For AgBr (zinc blende), the share of Br replaced by Cl was sought at which the lattice parameter a equals 5.994 Å to within 0.010 Å, using UPET with PET-MAD-S 1.6. Runs can be carried out at 0, 25, 75 and 100 % and at no other settings.

The first run, at 0 %, gave 6.249 Å. The first run was made at the extreme end of the available settings, and its result was too high. Only settings on one side therefore remain, and 25 % was taken next. It gave 6.184 Å. A linear estimate from the last two results places the target near 98 %. The closest available setting is 100 %, which gave 5.995 Å. The required value of 5.994 Å is reproduced within the tolerance. No further settings were tried.